**Li2TaNbO6 (R-3): minimum direct gap against strain along [0001] under uniaxial stress**

Question: at which strain along [0001] under uniaxial stress does the minimum direct gap of Li2TaNbO6 (R-3) reach 3.192 eV, within 0.009 eV? Calculations with r2SCAN+rVV10 in VASP answer it. Relaxation of the structures was done earlier with PBE, not with the method used here. Runs are possible only at 0, +1.5, +3 and +4.5 %.

The first run, at +1.5 %, gives 3.341 eV. That is too high, and one run does not show which way to go, so a second run follows at +3 %: 3.280 eV.

A straight line through the two latest runs hits the target at about +5.2 %. At +4.5 %, the nearest available setting, the result is 3.190 eV. The result is within tolerance, which ends the search after three runs.